Share of Ga replaced by Al needed for a given volume per atom in Ga2O3 (C2/m)

Which share of Ga replaced by Al gives Ga2O3 (C2/m) a volume per atom of 10.27 Å³, to within 0.06 Å³? PET-OMAD-S runs in UPET 0.3.1 settle this. Only the settings 0, 25, 50, 75 and 100 % are available for runs.

A first run at 75 % yields 9.76 Å³. Too low. With one run the direction is unknown, so a second run is made at 50 %. It gives 10.09 Å³.

The last two runs give a linear estimate of about 36 %. At 25 %, the nearest available setting, the result is 10.23 Å³. This matches the target of 10.27 Å³ within the tolerance, so the search ends after three runs.